### Which of the crystals of space group P4/mmm that contain rhenium has the wanted elastic constant C11

The task is to find, among 9 crystals of space group P4/mmm that contain rhenium, one with an elastic constant C11 of 244.3 GPa, within 20.0 GPa. Candidates are calculated one by one with PET-OMat-S in UPET 0.3.1. For each candidate, the formation energy is known from earlier calculations. The table shows these values.

| candidate | formation energy (eV/atom) |
|---|---|
| Cr3Re | 0.031 |
| ReW3 | 0.042 |
| Zn2AuRe | 0.102 |
| GaHgRe2 | 0.696 |
| Re5Mo3 | 0.158 |
| NiPt2Re | 0.100 |
| Re3W | 0.222 |
| LaZn2Re | 0.209 |
| GaCuRe2 | 0.448 |

For crystals of space group P4/mmm that contain rhenium, formation energy and elastic constant C11 mostly move in opposite directions in earlier results. A higher formation energy thus points to a lower elastic constant C11. This rule is limited to crystals of space group P4/mmm that contain rhenium.

1. The first candidate is Re5Mo3. Its elastic constant C11 comes out at 399.0 GPa.
2. This is too high. The next candidate should have a higher formation energy. GaCuRe2, at 0.448 eV/atom, gives 243.4 GPa.

Its result meets the target of 244.3 GPa. This crystal is the answer.